The pressure at which the density of CoPt2RuSi4 (Pm) attains 10.238 g/cm³, to within 0.010 g/cm³, is to be determined. For this purpose, calculations are carried out with r2SCAN using VASP. The settings open to calculation are restricted to 0, 1.5, 3, 4.5 and 6 GPa.

The starting point is 0 GPa, for which 9.964 g/cm³ is found. The value obtained so far is too low. Since pressure raises the density, the next run is made at 1.5 GPa, which gives 10.038 g/cm³. A straight line drawn through the last two points meets the target at about 5.6 GPa. The next run is carried out at the nearest available setting, 6 GPa, with the result 10.243 g/cm³. The search therefore ends at 6 GPa, whose value of 10.243 g/cm³ satisfies the target of 10.238 g/cm³.

For reference, the runs are summarised below in the sequence in which they were made.

| pressure (GPa) | density (g/cm³) |
|---|---|
| 0 | 9.964 |
| 1.5 | 10.038 |
| 6 | 10.243 |